Setting the transverse strain of HfNb5N6 (C2/m) through the strain along [100] under uniaxial stress

At what strain along [100] under uniaxial stress does the transverse strain of HfNb5N6 (C2/m) come to 0.266 %, within 0.050 %? The runs below, done with PBE in the unnamed plane-wave code, answer this. Keep in mind that we can run it at -1.5, -0.75, +0.75 and +1.5 %, and at no other setting.

The first setting tried was +1.5 %, and it gave -0.506 %. Up to now the value is too low. It is known that a crystal that is stretched in one direction usually shrinks across it. Following that, the search moves on to +0.75 %, where the result is -0.249 %.

A straight line through the last two runs reaches the target at about -0.75 %. The nearest setting available is -0.75 %, which gave 0.252 %. This result is close enough to 0.266 %, so no further runs are needed. The search took three runs in total.